The aim here is to find the thickness of a film with (100) faces that gives SiGeN2O (P2_1) an electron affinity of 3.895 eV, within 0.020 eV. I ran the calculations with PBEsol in GPAW. The available settings are 4.8, 9.6, 14.4 and 19.2 Å. No runs are possible between or beyond these values.

I began with a run at 9.6 Å and got 3.991 eV.
The value is too high, and one run alone does not show the direction. A second run at 4.8 Å gave 4.252 eV.
Wrong direction. On the other side, at 14.4 Å, I got 3.899 eV.
Since this lies within the tolerance, no further runs were needed. The search took three runs in total.